Calculations with PET-OMAD-S in UPET 0.3.1 are used to determine the strain along [1-100] under uniaxial stress at which HfTaC2 (R-3m) has a volume per atom of 11.64 Å³, within 0.01 Å³. Because the runs were restricted to 0, +0.8, +1.6 and +2.4 %, intermediate settings are not considered here.

Starting at 0 %, the calculation returns 11.50 Å³. Given that stretching a crystal usually gives it more volume, and that the present value is too low, the setting +0.8 % follows. Its result is 11.55 Å³. A straight line through the last two runs reaches the target at about +2.24 %. The nearest available setting is +2.4 %, which gives 11.64 Å³. Since the target of 11.64 Å³ is met within the tolerance, the search stops here.